This section searches 15 silicon-doped crystals for one with a maximum gap near the Fermi level of 1.9 eV, within 0.1 eV, calculating one candidate at a time with PBEsol in Quantum ESPRESSO. Earlier calculations give the following values of distance to the site's neighbours for the candidates.

| candidate | crystal structure | defect | mean distance to neighbours (Å) |
|---|---|---|---|
| GeO2 | P4_12_12 | Si-doped, cell of 24 atoms | 1.63 |
| Sc2GaInN4 | P3m1 | Si-doped, cell of 32 atoms | 1.83 |
| ZrHf3O8 | I-42m | Si-doped, cell of 24 atoms | 1.69 |
| VAlC2 | P6_3mc | Si-doped, cell of 32 atoms | 1.89 |
| BPS4 | I-4 | Si-doped, cell of 30 atoms | 2.13 |
| ScGaInN3 | P3m1 | Si-doped, cell of 24 atoms | 2.03 |
| Al2BAsP2 | I-4m2 | Si-doped, cell of 30 atoms | 2.36 |
| AlCuO2 | R-3m | Si-doped, cell of 28 atoms | 1.81 |
| GaInAsP | Pmm2 | Si-doped, cell of 32 atoms | 2.47 |
| ScAl3N4 | P3m1 | Si-doped, cell of 32 atoms | 1.80 |
| GaN | wurtzite | Si-doped, cell of 36 atoms | 1.79 |
| SrLaGaO4 | I4mm | Si-doped, cell of 35 atoms | 1.82 |
| AlGaAsP | P3m1 | Si-doped, cell of 36 atoms | 2.40 |
| Al5BN6 | R3 | Si-doped, cell of 48 atoms | 1.77 |
| AlIn3As2P2 | Pmm2 | Si-doped, cell of 32 atoms | 2.54 |

Since earlier results for silicon-doped crystals show a smaller maximum gap near the Fermi level mostly where the distance to the site's neighbours is larger, the candidates are chosen with this in mind.

Starting with Si-doped AlIn3As2P2, the calculation gives 0.4 eV.

With the value below the target, Si-doped BPS4 is tried next for its smaller distance to the site's neighbours of 2.13 Å. The result is 1.9 eV.

This is the crystal that was looked for, and the search ends here.